**Finding the strain along [001] under uniaxial stress that gives NbH2 (fluorite) a chosen c-axis product of resistivity and mean free path**

The task is to find the strain along [001] under uniaxial stress that brings the c-axis product of resistivity and mean free path of NbH2 (fluorite) to 7.4 ×10⁻¹⁶ Ω m², within 0.1 ×10⁻¹⁶ Ω m². Each run is a PBEsol calculation in the unnamed plane-wave code. Runs are available only at -2.4, -1.2, +1.2 and +2.4 %.

We begin at -1.2 %. The result is 8.4 ×10⁻¹⁶ Ω m². We are above the target. To learn the direction, a second run is needed. At +1.2 % it gives 7.6 ×10⁻¹⁶ Ω m². We moved in the right direction, but too little. The next setting, +2.4 %, goes further. The result is 7.3 ×10⁻¹⁶ Ω m². The result is close enough to 7.4 ×10⁻¹⁶ Ω m². The search is complete after three runs. Exactly 7.4 ×10⁻¹⁶ Ω m² would correspond to about +2.00 %, interpolated between the runs.